The task is to find the strain along [1-100] under uniaxial stress at which Ti7CN6 (R-3m) has a volume per atom of 9.618 Å³, to within 0.010 Å³. The calculations use PET-MAD-S 1.6 in UPET 0.3.1. The calculations can be set up for the following settings and no others: -3.6, -2.4, -1.2 and 0 %.

Starting at 0 % gives 9.648 Å³.

It is known that stretching a crystal usually gives it more volume. The value so far is too high, so the next run uses -2.4 %, with a result of 9.539 Å³.

The last two runs define a line that meets the target near -0.7 %. Running at -1.2 %, the nearest setting, gives 9.593 Å³.

The target of 9.618 Å³ falls between the results for -1.2 % and 0 %. These are neighbouring settings, and no setting between them is available. Neither result is close enough. The nearest is -1.2 %, with 9.593 Å³, and a straight line between the two results reaches the target at roughly -0.7 %.